Aim: a crystal among 13 crystals that contain niobium with a formation energy of -2.1023 eV/atom, within 0.1000 eV/atom. Method: PBE in the unnamed code, one candidate at a time.

The mean atomic mass is already known for each candidate:

| candidate | structure | mean atomic mass (u) |
|---|---|---|
| NbCr3O8 | Pm | 31.4 |
| TiTaNbSi6 | P2 | 54.5 |
| BaSrHfNbO6 | F-43m | 59.2 |
| ZrNbN2 | P4/mmm | 53.0 |
| YNbBe2Si2 | P-3m1 | 42.7 |
| Nb4V2C3 | C2/m | 56.6 |
| NbAu7 | Im-3m | 184.0 |
| Ca2NbBiO6 | P4/mmm | 47.8 |
| BaNb2O6 | P-31m | 46.6 |
| NbZn3 | Cu3Au type | 72.3 |
| TaNb3P4 | Pmm2 | 72.9 |
| TaNb3P4 | Pm | 72.9 |
| ZrTaNbN3 | P3m1 | 67.9 |

Guide for the search: among crystals that contain niobium, earlier results show that a higher mean atomic mass mostly comes with a higher formation energy.

I start with YNbBe2Si2. Its formation energy comes out as -0.5603 eV/atom. Since the result exceeds the target, I choose NbCr3O8, with a lower mean atomic mass of 31.4 u. It yields -2.0793 eV/atom. At -2.0793 eV/atom, NbCr3O8 meets the target of -2.1023 eV/atom. I needed two runs.